Which of 10 films with (001) faces that contain silicon has a surface energy of 2.65 J/m², within 0.04 J/m²? The surface energy is calculated with PBEsol in Quantum ESPRESSO 7.5, one candidate at a time.

Each candidate's mean nearest-neighbour distance, as found in earlier calculations, appears in the table below.

| candidate | crystal structure | film | mean nearest-neighbour distance (Å) |
|---|---|---|---|
| WMo2Si6(001) | C222 | 19.7 Å | 2.52 |
| CoNi2Si6(001) | Immm | 22.6 Å | 2.30 |
| Ta2MoSi6(001) | C222 | 13.1 Å | 2.54 |
| IrSi(001) | Pnma | 12.5 Å | 2.39 |
| Ta3Si4Ge2(001) | C222 | 13.2 Å | 2.56 |
| HfTa2Si6(001) | C222 | 6.6 Å | 2.58 |
| MnSi(001) | P2_13 | 4.5 Å | 2.34 |
| Si(001) | I4_1/amd | 4.6 Å | 2.41 |
| HfMoSi(001) | Pnma | 12.2 Å | 2.56 |
| HfPdSi(001) | Pnma | 7.5 Å | 2.55 |

The search is guided by a trend seen in earlier results for films with (001) faces that contain silicon: where the mean nearest-neighbour distance is larger, the surface energy is mostly higher as well. For the first candidate, Ta2MoSi6(001), the surface energy comes out as 2.51 J/m². Too low, so the search moves to a larger mean nearest-neighbour distance. The choice is Ta3Si4Ge2(001), with 2.56 Å, which gives 2.63 J/m². This crystal meets the target of 2.65 J/m² within the tolerance and is the one that was looked for.